Calculations with PBEsol in the unnamed plane-wave code determine the biaxial strain in the (100) plane at which the volume per atom of RbCuAgBr4 (P4_2/mmc) comes to 35.2 Å³, within 0.1 Å³. The accessible settings are limited to -2, -1, 0, +1 and +2 %.

The search begins at 0 %, giving 34.3 Å³. The value so far is too low. Since stretching a crystal usually gives it more volume, the next setting is +2 %, which gives 35.2 Å³. The result is within the tolerance, so the search stops here, after two runs.